Control of density in NbInC2 (P6_3mc) by biaxial strain in the (11-20) plane

For NbInC2 (P6_3mc), we seek the biaxial strain in the (11-20) plane that yields a density of 6.035 g/cm³ to within 0.010 g/cm³, by means of PET-OMat-S calculations in UPET 0.3.1. No settings other than -1.2, 0, +1.2 and +2.4 % were included in the calculations.

A first run is performed at −1.2 % and gives 6.198 g/cm³. The present value is too high. Because stretching a crystal usually lowers its density, the appropriate next setting is 0 %, and this yields 6.122 g/cm³. A linear estimate from the two latest runs gives approximately +1.4 %. Running at the nearest available setting, +1.2 %, yields 6.039 g/cm³. The target is reproduced within the tolerance, and the search terminates at this point.